We looked for the pressure at which K2S (antifluorite) has a density of 2.12 g/cm³, to within 0.02 g/cm³, using PBEsol+D3(BJ) in GPAW 26.7.0. Calculations could be set up at 0, 1.5, 3 and 6 GPa and at no other settings.

A first run was made at 0 GPa and gave 1.97 g/cm³. Because pressure raises the density and the last result was too low, the next setting followed directly: 3 GPa. Its run gave 2.18 g/cm³. The last two runs, joined by a straight line, pointed to about 2.1 GPa. The next run was at 1.5 GPa, the nearest available setting, and gave 2.08 g/cm³. The search ended without a match. The target of 2.12 g/cm³ lay between the results for 1.5 GPa and 3 GPa, which are adjacent settings, yet both missed the tolerance. 1.5 GPa came closest at 2.08 g/cm³. Linear interpolation put the target at about 2.1 GPa.